At which pressure does the lattice parameter a of NaAs (P2_12_12_1) reach 5.7530 Å, within 0.0100 Å? I answer this with PBEsol calculations in VASP 6.6.1. My calculations cover 0, 1, 2, 3 and 4 GPa and nothing else.

I start at 0 GPa, which gives 5.9123 Å. Because pressure usually shortens the lattice parameters and the current value is too high, the next setting to try is 2 GPa. It gives 5.7964 Å. Drawing a straight line through the last two results, I expect the target at about 2.7 GPa. At 3 GPa, the nearest setting, I get 5.7509 Å. This falls within the tolerance, so I ended the search.